## Which of the films with (11-20) faces has the required ionisation energy

Which of 10 films with (11-20) faces has an ionisation energy of 5.6 eV, within 0.1 eV? To answer this, we calculate the ionisation energy of one candidate after another with PBE0 in the unnamed plane-wave code. The crystal structures used here had previously been relaxed with PBE. For each candidate, the band gap has already been calculated. The table gives these values.

```
candidate           crystal structure             film  band gap (eV)
Ga5As2P3(11-20)                   R3m            4.0 Å           3.15
Cd3Hg2SeS4(11-20)                 R3m            8.5 Å           2.65
In2CS(11-20)                      R3m            9.6 Å           1.48
Ga2InAs2P(11-20)                 P3m1           10.3 Å           2.20
Ga3InSb4(11-20)                   R3m           11.2 Å           1.61
MgAlInO4(11-20)                   R3m            5.0 Å           3.82
Si5Sn(11-20)                     P3m1  6.0 Å, H-capped           2.80
Al2Ga2SbAs3(11-20)                R3m           10.4 Å           1.84
KYF4(11-20)                      R-3m           10.1 Å           8.94
MgTiO3(11-20)                     R-3           10.2 Å           5.27
```

Earlier results for films with (11-20) faces show that those with a larger band gap mostly have a higher ionisation energy as well. This guides the choice of the next candidate. Starting with Ga3InSb4(11-20), we obtain 5.2 eV. Since the value is too low, the next candidate should have a larger band gap. We choose Cd3Hg2SeS4(11-20) (2.65 eV), which gives 6.7 eV. A straight line through the last two results puts the target at a band gap of about 1.89 eV. Of the remaining candidates, Al2Ga2SbAs3(11-20) comes nearest (1.84 eV), and it gives 5.6 eV. This meets the requirement, and the search is complete after three runs.